We have 14 crystals that contain tungsten and want one whose density is 9.3 g/cm³, plus or minus 0.3 g/cm³. One candidate at a time, we calculate it with LDA in VASP 6.6.1. What we already know for every candidate is the mean atomic mass, listed here.

| candidate | structure | mean atomic mass (u) |
|---|---|---|
| CoW | Pmma | 121.4 |
| WS3 | ReO3 type | 70.0 |
| HfWO5 | Cc | 63.2 |
| CrWO6 | P4mm | 41.5 |
| WAs2O7 | P2_1/c | 44.6 |
| WP2 | Cmc2_1 | 81.9 |
| TiRu2WN2 | P4mm | 77.0 |
| W2MoSi5Ge | C2 | 75.2 |
| TaCrWC | P-6m2 | 107.2 |
| Ga4Fe2WMoGe4 | I-42m | 80.1 |
| TaNi3CuW | R3m | 100.7 |
| Ti2W2SiGe | P4mm | 94.0 |
| Ni4W | I4/m | 83.7 |
| WSi3C4 | P3m1 | 39.5 |

So for crystals that contain tungsten, the earlier results suggest a rule: when the mean atomic mass is higher, the density is mostly higher too. We use that to pick candidates.

First we calculate CoW. The result is 16.2 g/cm³.

Too high. We go to a lower mean atomic mass and take TiRu2WN2, whose mean atomic mass is 77.0 u. That gives 11.1 g/cm³.

A linear estimate from the last two results points to a mean atomic mass of roughly 61.3 u. So we take HfWO5, whose mean atomic mass is 63.2 u, and get 8.9 g/cm³.

A straight line through the last two results puts the target at a mean atomic mass of about 65.7 u. Of the crystals left, WS3 comes nearest with 70.0 u, and it gives 4.7 g/cm³.

The rule of thumb doesn't hold for WS3: the result got further from the target, so other things matter besides the mean atomic mass. Since that's too low, we look for a higher mean atomic mass. For W2MoSi5Ge the mean atomic mass is 75.2 u, and the result is 9.3 g/cm³.

This result falls within the tolerance, which makes this crystal the one being looked for.